Which of 12 crystals that contain fluorine reaches a bulk modulus of 25.2 GPa? A deviation of up to 2.0 GPa is accepted. The candidates are calculated one after the other, using PBE in VASP. Input data: the volume per atom of each candidate, from earlier calculations.

| candidate | structure | volume per atom (Å³) |
|---|---|---|
| KCoF3 | cubic perovskite | 13.85 |
| LaOF | R-3m | 16.15 |
| Cs2TiF6 | P-3m1 | 19.76 |
| Cs2PbF6 | Fm-3m | 23.73 |
| CaPbF4 | P4/mmm | 15.94 |
| K2MgZnF6 | Fm-3m | 13.67 |
| LiFeF4 | Cmmm | 11.43 |
| NaSbF4 | R-3m | 14.86 |
| LiAgF2 | P3m1 | 13.43 |
| KTiTlF6 | P3m1 | 16.57 |
| Na4Cl3F | Pm-3m | 21.03 |
| RbNiF3 | cubic perovskite | 14.01 |

For crystals that contain fluorine, earlier results link the volume per atom to the bulk modulus. A larger volume per atom mostly means a lower bulk modulus. Candidates are chosen accordingly.

Cs2TiF6 is calculated first. It gives 18.7 GPa. The value lies below the target. So the next candidate should have a smaller volume per atom. LaOF is chosen, at 16.15 Å³. Its result is 106.5 GPa. Since the value is too high, KTiTlF6 follows. Its volume per atom of 16.57 Å³ is larger. The calculation gives 25.3 GPa. The tolerance is met. This crystal is the result of the search.